We sought the pressure at which the net spin moment per atom of Li2Fe3TeO8 (P6_3mc) reaches 0.783 μB, within 0.005 μB, using PBEsol calculations in GPAW 26.7.0. Prior to these calculations, the geometries were optimised with PBE. Runs are available at 0, 1.5, 3 and 4.5 GPa and at no other settings.

A calculation at 3 GPa gives a value of 0.811 μB. The value is too high. A further run at 0 GPa was needed to determine the direction of the trend, and gives 0.887 μB. The last two values, joined by a straight line, point to about 4.1 GPa. Since 4.5 GPa is the closest available setting, it was used next and gives 0.786 μB. With the target of 0.783 μB now matched within the tolerance, the search ends after three runs.